We searched 15 crystals that contain calcium for one with a volume per atom of 24.21 Å³ (within 0.80 Å³). Candidates were calculated one after another with r2SCAN-L in VASP 6.6.1. The table below gives the known mean atomic mass of each candidate.

| candidate | mean atomic mass (u) |
|---|---|
| CaCu2Sn2 (Cmcm) | 80.9 |
| CaHfF6 (Fm-3m) | 41.6 |
| CaTiF6 (Fm-3m) | 25.2 |
| CaCuO2 (P4/mmm) | 33.9 |
| CaZrF6 (Fm-3m) | 30.7 |
| CaSnF6 (Fm-3m) | 34.1 |
| SrCaNi8Sn4 (I422) | 76.6 |
| CaCu2Sn2 (C2/m) | 80.9 |
| CaSiF6 (Fm-3m) | 22.8 |
| Ca2MgTe3 (Cc) | 81.2 |
| CaCrO2 (P4/mmm) | 31.0 |
| Ca2MgSe3 (Cc) | 56.9 |
| CaNiO2 (P4/mmm) | 32.7 |
| CaMnO2 (P4/mmm) | 31.8 |
| CaCu2Sn2 (I4/mmm) | 80.9 |

Earlier results for crystals that contain calcium showed that those with a higher mean atomic mass mostly have a larger volume per atom. This guided the choice of candidates.

For Ca2MgSe3, the first candidate, the result was 31.56 Å³. This was too high, so a crystal with a lower mean atomic mass came next: CaSnF6, whose mean atomic mass is 34.1 u. It gave 18.75 Å³. The last two results, on a straight line, pointed to a mean atomic mass of about 43.8 u. Among those left, CaHfF6 (41.6 u) was nearest. Its result was 19.03 Å³. No crystal was found. The rule used for the search, together with the results up to that point, placed the required mean atomic mass between 41.6 u and 56.9 u. None of the remaining candidates had a value there. Of the crystals computed, CaHfF6 came closest, with 19.03 Å³.